Search over the shear strain between [001] and [010] for a desired mean nearest-neighbour distance of Pt3IrSi4 (Pm)

For Pt3IrSi4 (Pm), the aim is a mean nearest-neighbour distance of 2.427 Å within 0.001 Å. The shear strain between [001] and [010] is varied, and each setting is calculated with PBE in ABINIT 10.8.3. We were able to run the calculations at 0, +1.5, +3 and +4.5 %, and at no other settings.

The first run, at +1.5 %, gives 2.424 Å.

Because the value lies below the target and the direction is not yet known, we add a run at +4.5 %. It yields 2.416 Å.

A straight line through the last two runs reaches the target at about +0.4 %. The nearest available setting is 0 %, which gives 2.426 Å.

The search ends here, since 2.426 Å at 0 % lies within the tolerance.